## Target maximum zone-centre phonon frequency without LO shift of LaAs (rock salt): scan over biaxial strain in the (001) plane

Calculations with vdW-DF-cx in SIESTA 5.4.2 were run for LaAs (rock salt) to find the biaxial strain in the (001) plane giving a maximum zone-centre phonon frequency without LO shift of 162.8 cm⁻¹, within 2.0 cm⁻¹. Only the settings 0, +1.5, +3 and +4.5 % were accessible to the calculations.

Starting at 0 %, the calculation returned 125.7 cm⁻¹. The opening run sat at one end of the range of settings, and its result was too low. That left settings on one side only, and the run at +3 % that followed gave 156.7 cm⁻¹.

The change was in the right direction but too small, so we went on to +4.5 % and obtained 163.5 cm⁻¹. This met the requirement, and no further runs were made.

Below, the runs are listed in the order they were made.

```
strain (%)	max. phonon at Γ, no LO shift (cm⁻¹)
0	125.7
3	156.7
4.5	163.5
```